We screen 12 crystals of three elements for an effective electron mass of 0.477 mₑ, with a tolerance of 0.010 mₑ. Each calculation uses rev-vdW-DF2 in CP2K and treats a single candidate. The crystal structures were relaxed beforehand with PBE. The following table lists the minimum direct gap of every candidate from earlier calculations.

| candidate | minimum direct gap (eV) |
|---|---|
| HfSi5C6 (R3) | 2.12 |
| HfSn3O8 (Pmmm) | 1.35 |
| Y2InN3 (Immm) | 1.52 |
| NaAuSe (Cmme) | 2.05 |
| In2Si2O7 (C2/m) | 2.58 |
| SiSnC2 (I-42d) | 1.45 |
| YAl5N6 (C2/m) | 1.87 |
| ScBN2 (Pna2_1) | 1.88 |
| InBN2 (P3m1) | 0.77 |
| Ga3As2P (Cm) | 0.40 |
| Sc3InN4 (P-43m) | 2.14 |
| ZrSi5C6 (R3) | 1.91 |

The choice of candidates follows a trend in earlier results for crystals of three elements. There, a larger minimum direct gap mostly comes with a larger effective electron mass.

The search begins with HfSn3O8. Its effective electron mass is 0.231 mₑ.

This falls short of the target. The next candidate has a larger minimum direct gap. We choose NaAuSe, with 2.05 eV, which yields 0.529 mₑ.

By a linear estimate, the target corresponds to a minimum direct gap of about 1.93 eV. ZrSi5C6, at 1.91 eV, is the nearest remaining choice. It yields 0.475 mₑ.

This crystal is therefore the one sought, and the search ends.